This part of the report searches for the biaxial strain in the (001) plane that gives SnPb4Se5 (I4/mmm) a volume per atom of 30.29 Å³, within 0.20 Å³, based on calculations with PET-OMat-S in UPET. Only the settings -3, -1.5, 0, +1.5 and +3 % were available for the runs.

The first run, at 0 %, gives 29.61 Å³.

It is known that stretching a crystal usually gives it more volume. As the current value was too low, this pointed towards +1.5 %, and that run returned 30.41 Å³.

This is close enough to the target of 30.29 Å³, so the search ended after two runs.